Among 14 films that contain indium, we look for one whose electron affinity is 4.236 eV, allowing 0.060 eV. Each candidate's electron affinity is calculated in turn using r2SCAN in GPAW. Each candidate has already had its band gap calculated, and these earlier results are summarised below.

| candidate | crystal structure | film | band gap (eV) |
|---|---|---|---|
| InCl(001) | Cmcm | 11.3 Å | 1.98 |
| Ga2InAs3(010) | Cmc2_1 | 7.1 Å | 1.40 |
| InN(10-10) | wurtzite | 6.2 Å | 0.76 |
| InAlSb2(11-20) | P3m1 | 6.7 Å | 0.77 |
| Al2InBP4(11-20) | P3m1 | 5.6 Å | 0.58 |
| Al2InSb3(010) | Imm2 | 13.3 Å | 0.86 |
| AlIn2As2P(010) | Imm2 | 18.7 Å | 1.32 |
| YScInN3(010) | Imm2 | 9.5 Å | 1.66 |
| AlIn2SbP2(11-20) | P-3m1 | 3.8 Å | 0.19 |
| Al2In2BP5(010) | Cm | 5.8 Å | 0.63 |
| InAlN2(11-20) | P3m1 | 8.3 Å | 1.11 |
| Al2InPN2(11-20) | P3m1 | 3.5 Å | 2.34 |
| Ga2InSb3(100) | I-4m2 | 4.4 Å | 0.96 |
| In3SbAs2(100) | I-4m2 | 8.8 Å | 0.92 |

Among films that contain indium, a larger band gap has mostly gone together with a smaller electron affinity in earlier results. This trend, which we apply only within films that contain indium, guides our choice. Ga2InAs3(010) is calculated first, and its electron affinity is 3.797 eV. The value is too low. A smaller band gap should help, so we take InAlN2(11-20), whose band gap is 1.11 eV, and obtain 4.266 eV. This crystal satisfies the target of 4.236 eV, which ends the search.